For AgBr (zinc blende), the mean nearest-neighbour distance is to be brought to 2.542 Å, within 0.010 Å, by choosing the share of Ag replaced by Cu. Calculations with PET-MAD-S 1.6 in UPET at different settings settle the question. Here the available settings are 0, 25, 50, 75 and 100 %, and results exist for no others.

At 0 %, the first run gives a value of 2.706 Å. We started at one end of the available settings, and the value there is too high. Only the settings on the opposite side can help, so the next run uses 50 % and yields 2.514 Å. Because the target is enclosed by the runs at 0 % and 50 %, we try 25 % between them and find 2.543 Å. This is within the tolerance, so the search ends here after three runs.